We look for a crystal among 8 crystals of space group P4/mmm whose effective hole mass is 0.99 mₑ, to within 0.02 mₑ. Each candidate is calculated separately with TPSS, using Quantum ESPRESSO. The calculations used structures that had first been relaxed with r2SCAN. The following table gives, for each candidate, the minimum direct gap as found in earlier calculations.

```
candidate	minimum direct gap (eV)
SrTiAl2O6	0.990
SrZrAl2O6	2.478
La2MgTiO6	2.058
Ba2ZrTiO6	2.557
RbKH2	3.312
RbNaH2	2.430
CsRbH2	2.644
SrHfAl2O6	2.945
```

For crystals of space group P4/mmm, earlier results indicate that the effective hole mass is mostly larger when the minimum direct gap is larger. The next candidate is chosen with this in mind.

We begin with SrTiAl2O6. Result: 0.65 mₑ. Since we are below the target, we move to a larger minimum direct gap. La2MgTiO6, at 2.058 eV, gives 0.99 mₑ. The search is complete: this is the crystal we were after, found after two runs.